## Finding one of the crystals of two elements with the wanted bulk modulus

We have been working through 13 crystals of two elements to find one with a bulk modulus of 123.97 GPa, within 8.00 GPa, by calculating the bulk modulus of each candidate in turn with PBEsol in GPAW 26.7.0. As a starting point, the volume per atom of each candidate, obtained in earlier calculations, is given in the table below.

| candidate | structure | volume per atom (Å³) |
|---|---|---|
| ZnIr | CsCl type | 13.4 |
| SrB6 | Pm-3m | 10.4 |
| OsPb | P2_13 | 18.6 |
| K2Se | antifluorite | 36.4 |
| Al2Ni | antifluorite | 14.9 |
| BaGa2 | P6/mmm | 28.2 |
| LiAs | P4/mmm | 15.9 |
| InNi | CsCl type | 14.8 |
| CoF2 | rutile | 11.4 |
| RhTe | wurtzite | 22.6 |
| MgAl2 | cubic Laves | 18.5 |
| NiW3 | Fm-3m | 14.5 |
| GaNi3 | Cu3Au type | 11.1 |

The selection was guided by the trend seen earlier for crystals of two elements, in which a larger volume per atom mostly comes with a lower bulk modulus. For RhTe, the first candidate, the bulk modulus turned out to be 70.29 GPa. That was lower than wanted, so the search continued with MgAl2, which has a smaller volume per atom at 18.5 Å³. Its result was 64.73 GPa. Contrary to the trend we had relied on, MgAl2 moved the result away from the target, which tells us that more than the volume per atom is at work. We went on with the search. With the value below the target, we moved to NiW3, whose volume per atom of 14.5 Å³ is smaller, and found 288.90 GPa. The result was too high. We therefore chose a candidate with a larger volume per atom, LiAs with 15.9 Å³, and obtained 57.97 GPa. The result was too low. We therefore chose a candidate with a smaller volume per atom, InNi with 14.8 Å³, and obtained 140.88 GPa. That was higher than wanted, so the search continued with Al2Ni, which has a larger volume per atom at 14.9 Å³. Its result was 121.01 GPa. With this result the sought crystal had been found, and no further candidates were examined.